### Locating a crystal with a specified effective electron mass among crystals of space group P2_1 that contain germanium

Calculations with PBEsol in VASP were made, one candidate at a time, to find which of 11 crystals of space group P2_1 that contain germanium reached an effective electron mass of 0.109 mₑ, within 0.020 mₑ. Earlier calculations had provided the band gap for every candidate. These values are given in the following table.

| candidate | band gap (eV) |
|---|---|
| Ge2PN3 | 0.675 |
| HfSi2GeO8 | 4.701 |
| Cd2SiGeN4 | 1.381 |
| CaLiGeHO4 | 3.896 |
| SiGeP2O | 0.990 |
| GeCO4 | 3.499 |
| Zn2SiGeN4 | 2.675 |
| Ge4SnC | 0.453 |
| SiGeSn2O8 | 1.398 |
| SiGe5 | 0.507 |
| Mg2SiGeN4 | 3.416 |

The choice was guided by earlier results for crystals of space group P2_1 that contain germanium, in which a larger band gap mostly went with a larger effective electron mass.

Starting with Zn2SiGeN4, the effective electron mass was found to be 0.262 mₑ. The result was too high. A candidate with a smaller band gap was therefore chosen, SiGeSn2O8 at 1.398 eV, and it gave 0.234 mₑ. This was too high, so a crystal with a smaller band gap was tried next: Ge4SnC, with a band gap of 0.453 eV. It gave 0.067 mₑ. A straight line through the last two results gave about 0.691 eV for the band gap at the target. The candidate left closest to this was Ge2PN3, at 0.675 eV, and it gave 0.603 mₑ. To bring the value down, the search moved to a smaller band gap: SiGe5, with 0.507 eV, gave 0.109 mₑ. With this result the crystal being looked for had been found, after five runs.